We want the volume per atom of AuPd5Sn2 (Amm2) to come to 16.5 Å³, within 0.1 Å³, by changing the pressure. Calculations with SevenNet-0 in SevenNet show when it does. Keep in mind that runs can be done at 0, 4, 8 and 12 GPa and nowhere in between.

Start with 0 GPa: the result is 17.0 Å³. Because pressure lowers the volume per atom, a value that is too high points to 4 GPa. That run gives 16.5 Å³. This meets the target within the tolerance, and the search ends.